## Target band gap: a search over crystals of space group C2

Which of 14 crystals of space group C2 has a band gap of 1.35 eV, within 0.20 eV? The band gap is calculated one candidate at a time with rSCAN in VASP. Relaxation of the structures was done earlier with PBEsol, not with the method used here.

The mean atomic mass of each candidate is already known. It is listed below.

| candidate | mean atomic mass (u) |
|---|---|
| Ga2Ag2SeS3 | 66 |
| SnSiO4 | 35 |
| TaNb2CN2 | 68 |
| Nb2WCN2 | 68 |
| In5As3P2 | 86 |
| MgZn4CdO6 | 41 |
| SiGeSn2O8 | 39 |
| In5Sb2As3 | 104 |
| Si4GeSnO12 | 28 |
| LuBiSb | 169 |
| LuSbP | 109 |
| ZrSi2O6 | 27 |
| Ga2In4Sb3As2P | 95 |
| MgZn4CdTe6 | 97 |

Among crystals of space group C2, earlier results link a higher mean atomic mass to a smaller band gap in most cases. We use this to choose. A first calculation on Si4GeSnO12 gives 4.42 eV. This is too high. A crystal with a higher mean atomic mass is next: Ga2In4Sb3As2P, with 95 u. It gives 0.24 eV. This is too low. A crystal with a lower mean atomic mass is next: TaNb2CN2, with 68 u. It gives 0.00 eV. For TaNb2CN2, the value moved the wrong way. The mean atomic mass is therefore not the only factor. The search goes on. To bring the value up, a crystal with a lower mean atomic mass is chosen. This is SiGeSn2O8 (39 u), which gives 3.21 eV. The linear estimate for the mean atomic mass is about 56 u. Ga2Ag2SeS3 comes closest among the remaining candidates, at 66 u. Result: 1.30 eV. This crystal matches the target. No further candidates are needed.